## Searching crystals that contain calcium for a target effective hole mass

The question here is which of 9 crystals that contain calcium has an effective hole mass of 0.37 mₑ, within 0.02 mₑ. We calculate the effective hole mass one candidate at a time, with LDA in PySCF. Structure relaxation was done in an earlier step, using PBEsol.

Earlier calculations give the band gap of all candidates, collected in the following table.

| candidate | structure | band gap (eV) |
|---|---|---|
| CaS | rock salt | 2.2 |
| Ca4Te3S | Pm-3m | 1.5 |
| CaTe | rock salt | 1.4 |
| Ca2TeS | P4/mmm | 1.6 |
| Ca4TeS3 | Pm-3m | 1.9 |
| Ca2AlSbO6 | Fm-3m | 2.4 |
| CaF2 | fluorite | 7.0 |
| Ca4S3O | Pm-3m | 2.1 |
| CaSe | rock salt | 1.9 |

Previous results for crystals that contain calcium show effective hole mass mostly increasing with band gap, so the candidates are chosen with that in mind.

For CaS, the first candidate, we get 0.45 mₑ. Too high, so we pick a candidate with a smaller band gap. Ca4TeS3 has 1.9 eV and gives 0.37 mₑ. That matches 0.37 mₑ within the tolerance, so this crystal is the one, found after two runs.